Among 11 crystals of four elements, one with an effective hole mass of 1.61 mₑ to within 0.06 mₑ is sought. Each candidate in turn is calculated with vdW-DF-C09 in SIESTA. Previous calculations provide the band gap for all candidates.

| candidate | band gap (eV) |
|---|---|
| Lu2GaInO6 (P-3m1) | 0.99 |
| YAl3P2N2 (Cm) | 0.74 |
| Ga7InAs3P5 (Cm) | 0.88 |
| Zr2SiGeO8 (C2/m) | 1.10 |
| Al2GaInO6 (P-3m1) | 2.47 |
| MgZnCd2Se4 (Cm) | 1.11 |
| Al6SbAsP4 (C222) | 1.13 |
| Y2ScAlO6 (R-3) | 4.38 |
| Li2TaSbO6 (R-3) | 2.62 |
| LiSbSeO (R3m) | 1.34 |
| CaZn2CdO4 (Amm2) | 0.86 |

For crystals of four elements, previous results indicate that the effective hole mass is mostly larger where the band gap is larger. The search uses this to select candidates.

For Li2TaSbO6, the first candidate, the calculated effective hole mass is 2.11 mₑ. Since the value is too high, LiSbSeO is chosen next for its smaller band gap of 1.34 eV. It yields 0.63 mₑ. A linear estimate from the last two results places the target near a band gap of 2.19 eV. The closest remaining candidate is Al2GaInO6, at 2.47 eV, which yields 1.40 mₑ. Taken together, the results and the rule that guided the search place the wanted crystal at a band gap between 2.47 eV and 2.62 eV. None of the candidates not yet computed falls in this interval, so the search ends without a match. The closest result is that of Al2GaInO6, at 1.40 mₑ.